# Crystals of space group P4/mmm: a search by density of states near the Fermi level

Which of 10 crystals of space group P4/mmm has a density of states near the Fermi level of 0.615 states/eV per atom, within 0.020 states/eV per atom? The density of states near the Fermi level is calculated for one candidate at a time, with r2SCAN in the unnamed plane-wave code. The candidates and their known mean atomic mass are listed here.

```json
[
  {"candidate": "Ba2TiRuO6", "mean atomic mass (u)": 52},
  {"candidate": "NbAlCu2", "mean atomic mass (u)": 62},
  {"candidate": "TaAu3", "mean atomic mass (u)": 193},
  {"candidate": "TiTaAl5W", "mean atomic mass (u)": 68},
  {"candidate": "ZrAg5", "mean atomic mass (u)": 105},
  {"candidate": "La2CuAg", "mean atomic mass (u)": 112},
  {"candidate": "NbGaCo2", "mean atomic mass (u)": 70},
  {"candidate": "La2NiSiS6", "mean atomic mass (u)": 56},
  {"candidate": "Sc5NiAg4", "mean atomic mass (u)": 71},
  {"candidate": "K2TaBiO6", "mean atomic mass (u)": 56}
]
```

The rule for crystals of space group P4/mmm is simple. A higher mean atomic mass mostly comes with a higher density of states near the Fermi level. So mean atomic mass guides the search.

1. We begin with Sc5NiAg4 and get 0.747 states/eV per atom.
2. That is too high. So a crystal with a lower mean atomic mass is next: Ba2TiRuO6, with 52 u. It gives 0.144 states/eV per atom.
3. Draw a straight line through the last two results. It meets the target at a mean atomic mass of about 67 u. So we try TiTaAl5W, whose mean atomic mass is 68 u. It gives 0.457 states/eV per atom.
4. A straight line through the last two results puts the target at a mean atomic mass of about 76 u. Of those left, NbGaCo2 comes nearest, with 70 u. It gives 0.641 states/eV per atom.

Step back over the results. The rule and the values so far bound the mean atomic mass from 68 u to 70 u. No untried candidate fits inside these bounds. Best value reached: 0.641 states/eV per atom, for NbGaCo2. Runs made in total: four runs.